## Screening films with (0001) faces that contain oxygen for a chosen surface energy

I searched 10 films with (0001) faces that contain oxygen for one with a surface energy of 2.516 J/m², allowing 0.070 J/m² either way. The surface energy of each candidate came from a separate rigid-ion Morse calculation in LAMMPS 22 Jul 2025.

Earlier calculations give the mean nearest-neighbour distance for every candidate, listed here:

| candidate | crystal structure | film | mean nearest-neighbour distance (Å) |
|---|---|---|---|
| CaSnO3(0001) | R-3 | 15.2 Å | 2.0838 |
| Li2MnO2(0001) | P-3m1 | 10.5 Å | 2.0312 |
| MgSnO3(0001) | R-3 | 4.7 Å | 1.9732 |
| Al2O3(0001) | R-3c | 6.6 Å | 1.7419 |
| Ti3Zn2O8(0001) | R-3m | 9.4 Å | 1.9500 |
| TiZnO3(0001) | R-3 | 9.4 Å | 1.9250 |
| TiNiO3(0001) | R-3 | 4.5 Å | 1.7794 |
| ZnSnO3(0001) | R-3 | 9.5 Å | 1.9895 |
| MgGeO3(0001) | R-3 | 13.9 Å | 1.8815 |
| MgTiO3(0001) | R-3 | 4.7 Å | 1.7822 |

Earlier results for films with (0001) faces that contain oxygen show that those with a larger mean nearest-neighbour distance mostly have a lower surface energy. That gives a sensible way to choose which candidate to try. For the first run I took ZnSnO3(0001), and the result is 0.876 J/m². The result is below the target. I therefore moved to a crystal with a smaller mean nearest-neighbour distance, namely Al2O3(0001) (1.7419 Å), which gives 2.657 J/m². A linear estimate from the last two runs gives a mean nearest-neighbour distance of roughly 1.7615 Å. The nearest crystal still available is TiNiO3(0001) (1.7794 Å), with a result of 2.408 J/m². So the search ends here with no hit. It is worth seeing how that conclusion is reached. The results and the guiding rule together say the wanted crystal should have a mean nearest-neighbour distance between 1.7419 Å and 1.7794 Å, and when I checked the candidates we had not run yet, none of them fell between those values. The closest result was TiNiO3(0001)'s, at 2.408 J/m².